### Dependence of the volume per atom of Zr3Ti2Pb5O15 (R3m) on biaxial strain in the (0001) plane

At which biaxial strain in the (0001) plane does the volume per atom of Zr3Ti2Pb5O15 (R3m) equal 14.55 Å³, within 0.05 Å³? The question is answered by PBE calculations in VASP. Runs are restricted to the settings -2.4, -1.2, 0, +1.2 and +2.4 %.

A first calculation at −2.4 % gives a value of 13.73 Å³. At this stage the result was too low. It is known that stretching a crystal usually gives it more volume. Accordingly, the search moved to −1.2 %, where the calculated value was 13.94 Å³. A straight line through the last two runs reaches the target at about +2.3 %. The nearest available setting, +2.4 %, gives 14.64 Å³. Since the target falls between the values at −1.2 % and +2.4 %, a run is made at +1.2 %, which lies between these settings. It yields 14.40 Å³. No setting was found. The results for +1.2 % and +2.4 % enclose the target of 14.55 Å³ without either lying within the tolerance. A straight line between them meets the target at about +2.0 %. Of the two, +2.4 % gives the nearer value, 14.64 Å³.